We have 8 crystals that contain yttrium. We want one with a Young's modulus of 175.1 GPa, give or take 5.0 GPa. Each candidate is calculated separately with MACE-MPA-0 in MACE. From earlier calculations, we already know the volume per atom of each candidate. Here they are.

| candidate | structure | volume per atom (Å³) |
|---|---|---|
| LaYRu4As4 | C2/m | 18.333 |
| YCdBrO2 | P2_1/m | 21.823 |
| Y2PBrCl2 | Pmmm | 28.573 |
| YTaCu2Si4 | P4mm | 15.843 |
| YPdBi | half-Heusler | 25.419 |
| YIn3 | Cu3Au type | 25.125 |
| LaYBr3Cl3 | P3 | 29.062 |
| Y4GaN5 | R-3m | 13.741 |

Among crystals that contain yttrium, earlier results link the two properties. A larger volume per atom mostly comes with a lower Young's modulus. That guides the next choice.

We start with YIn3. The result is 80.0 GPa. That is too low. So we want a crystal whose volume per atom is smaller. We take YTaCu2Si4, with a volume per atom of 15.843 Å³. It gives 175.2 GPa. This meets 175.1 GPa within the tolerance. So the search has found its crystal.